Sought is the share of W replaced by Re at which W3MoO12 (P4mm) has a mean nearest-neighbour distance of 1.8326 Å (within 0.0020 Å). Calculations with PBEsol in SIESTA 5.4.2 are used for this. No settings other than 0, 33.3, 66.7 and 100 % are accessible for the runs.

The search is started at 66.7 %, where 1.8709 Å results.

This lies above the target. To see which way to go, a second run is made at 33.3 %, which gives 1.8375 Å.

The last step went the right way but not far enough, so 0 % is tried next. It gives 1.8292 Å.

The target of 1.8326 Å could not be met within the tolerance. It lies between the results for 0 % and 33.3 %, two neighbouring settings, of which 0 % comes closer with 1.8292 Å. Interpolating linearly between the two results, 1.8326 Å is reached at about 14 %.